To find a crystal among 10 crystals that contain niobium with a density of states near the Fermi level of 0.374 states/eV per atom, within 0.020 states/eV per atom, the candidates were calculated one by one with PBEsol, using VASP 6.6.1. Before the search, the mean nearest-neighbour distance of every candidate was available from earlier work, and these values were tabulated as follows.

```
candidate   structure  mean nearest-neighbour distance (Å)
ZrNb2RuSi4         Pm                                2.520
SrCaNb2O6       I-42m                                2.123
Nb2MnFe        P4/mmm                                2.619
LuNbS4          I-4m2                                2.449
Nb4BTe2C        P-3m1                                2.405
ScNbBr2N2       P-6m2                                2.191
Hf3NbN4         Pm-3m                                2.232
Y2HfNb           Pmm2                                3.028
NbPt6Mo         P-6m2                                2.718
HfTiNb2C4         R3m                                2.215
```

Earlier results for crystals that contain niobium showed that those with a larger mean nearest-neighbour distance mostly had a higher density of states near the Fermi level, and this guided the choice of candidates.

For the first candidate, Y2HfNb, the calculation gave a density of states near the Fermi level of 1.222 states/eV per atom.

The result was too high. A candidate with a smaller mean nearest-neighbour distance was therefore chosen, Hf3NbN4 at 2.232 Å, and it gave 0.384 states/eV per atom.

This was the crystal that had been sought, and the search ended there.